**Matching a wanted mean nearest-neighbour distance within crystals of two elements**

Out of 9 crystals of two elements, which has a mean nearest-neighbour distance of 2.069 Å, within 0.020 Å? I computed candidates one after another with vdW-DF in SIESTA. The mean atomic mass is already known for each candidate:

```
candidate         mean atomic mass (u)
Ta2S5 (Cmmm)                        75
TaCo (CsCl type)                   120
CaSi2 (R-3m)                        32
ZnCu (CsCl type)                    64
SiGe (wurtzite)                     50
MgH2 (fluorite)                      9
LiAg (CsCl type)                    57
ScTa5 (P-62m)                      158
FeS (rock salt)                     44
```

Among crystals of two elements, those with a higher mean atomic mass have mostly had a larger mean nearest-neighbour distance in earlier results. That guides which candidate to try. I started with Ta2S5. Its mean nearest-neighbour distance comes out as 2.410 Å. Since the value is too high, the next candidate is MgH2, whose mean atomic mass is lower (9 u). Result: 2.074 Å. It matches 2.069 Å, which ends the search after two runs.